I looked for the share of Se replaced by Cl that brings the lattice parameter c of Se (P3_121) to 5.069 Å, within 0.006 Å, using PET-OMat-S+D3(BJ) in UPET 0.3.1 and trying one setting after another. The settings open to us are 0, 3.7, 5.56 and 11.11 %, and no other values can be run.

The first setting was 0 %, with a result of 5.027 Å. With the first run at the very end of the range and its value too low, there was just one direction left to go. 5.56 % came next and gave 5.095 Å. On a straight line through the previous two points the target falls at about 3.4 %. Taking the nearest setting, 3.7 %, gave 5.069 Å. Since this lies within the tolerance, the search was complete after three runs.